# Picking one of the crystals that contain ruthenium by its density of states near the Fermi level

We search 13 crystals that contain ruthenium for a density of states near the Fermi level of 0.218 states/eV per atom, allowing a deviation of 0.030 states/eV per atom. The calculations, one candidate at a time, use WC in FLEUR. The crystal structures used here had been relaxed beforehand with r2SCAN.

To guide the choice, the table below lists the mean atomic mass of each candidate, which is already known.

```
candidate          mean atomic mass (u)
TiCo3Ru3Mo (P4mm)                 77.98
TiNi3Ru3Mo (P4mm)                 77.89
Nb7Ru (I4/mmm)                    93.93
Al3AuRu2 (P4/mmm)                 80.01
Ru3Si2 (P-3m1)                    71.88
Ta3NbRu4 (I4/mmm)                130.00
AlRu3 (Immm)                      82.55
AlRu3W2 (P4/mmm)                 116.31
RuS2 (rutile)                     55.06
Ti2AlRu3 (P4/mmm)                 70.99
TaVRu2 (P4/mmm)                  108.51
Al4CuRu (C2/m)                    45.42
RuMo2Si6 (P-3m1)                  51.28
```

Since earlier results for crystals that contain ruthenium show that those with a higher mean atomic mass mostly have a higher density of states near the Fermi level, we let the mean atomic mass guide our choice. The calculation for Ru3Si2, our first candidate, yields 1.046 states/eV per atom. Since we are above the target, the next candidate should have a lower mean atomic mass. We choose RuMo2Si6, whose mean atomic mass is 51.28 u, and get 0.547 states/eV per atom. The result lies above the target. Following the rule of thumb, we pick a crystal whose mean atomic mass is lower, namely Al4CuRu (45.42 u), and obtain 0.222 states/eV per atom. With this result the search is over, because this crystal is the one being sought.